# Finding the pressure at which MgCd2S3 (P6_3mc) reaches a target mean nearest-neighbour distance

Which pressure gives MgCd2S3 (P6_3mc) a mean nearest-neighbour distance of 2.4599 Å? We accept results within 0.0030 Å. The calculations use CP2K 2026.2 with LDA. Only a fixed set of settings can be used. These are 0, 1.5, 3, 4.5 and 6 GPa.

We start at 0 GPa. The result is 2.4806 Å. From physics we know that pressure usually brings the atoms closer together. The current value is too high, so we move to 3 GPa. The result is 2.4425 Å. We draw a straight line through the last two results. It meets the target near 1.6 GPa. We run at 1.5 GPa, the closest setting, and get 2.4602 Å. It is within the tolerance. So three runs were enough to reach the target.